The aim of this part was to find the biaxial strain in the (001) plane at which the volume per atom of MgZnO2 (P-4m2) reached 11.706 Å³, within 0.008 Å³. To answer this, calculations were run with r2SCAN in the unnamed code. Because runs were possible at -1.5, -0.75, 0, +0.75 and +1.5 % only, the search was restricted to this set of settings.

The first run, at 0 %, gave 11.803 Å³.

At this point the value was too high. From physics, stretching a crystal usually gives it more volume. Following this, -1.5 % was run next and gave 11.710 Å³. This met the target of 11.706 Å³ within the tolerance, so the search was complete.